Which of 9 crystals of space group Pmm2 that contain nitrogen has a maximum zone-centre phonon frequency without LO shift of 715.9 cm⁻¹, within 6.0 cm⁻¹? The maximum zone-centre phonon frequency without LO shift is calculated for one candidate at a time, with PET-OMat-S in UPET. Below is the bulk modulus of each candidate, taken from earlier calculations.

\begin{tabular}{lr}
\hline
candidate & bulk modulus (GPa) \\
\hline
TaNb3As2N2 & 219.0 \\
Nb3MoN4 & 328.6 \\
NbW3C2N2 & 350.4 \\
AlGa3P3N & 90.5 \\
Ga4SbAs2N & 63.4 \\
ZrWN2 & 299.3 \\
TaVN2 & 331.6 \\
Hf3Ta5N8 & 318.5 \\
Ta3NbN4 & 337.0 \\
\hline
\end{tabular}

Among crystals of space group Pmm2 that contain nitrogen, a higher bulk modulus mostly goes with a higher maximum zone-centre phonon frequency without LO shift. Earlier results show this. We use it to pick the next candidate.

1. We start with TaNb3As2N2. The result is 511.5 cm⁻¹.
2. Below target, so the search turns to a higher bulk modulus. NbW3C2N2 has 350.4 GPa and gives 714.7 cm⁻¹.

That is close enough to 715.9 cm⁻¹. The search ends after two runs.